Target: a uniaxial stress of 5.54 GPa for ZnGeN2 (R3m), within 0.60 GPa. Calculations with PBEsol in GPAW 26.7.0 search over strain along [0001] under uniaxial stress. Available settings for runs: -2, -1, +1 and +2 %, and none in between.

Run one: -1 %, with -2.83 GPa. The current value is too low. As more stretching needs more tensile stress, the search steps to +2 % and obtains 5.49 GPa. That meets the target of 5.54 GPa within tolerance. The search stops here, after two runs.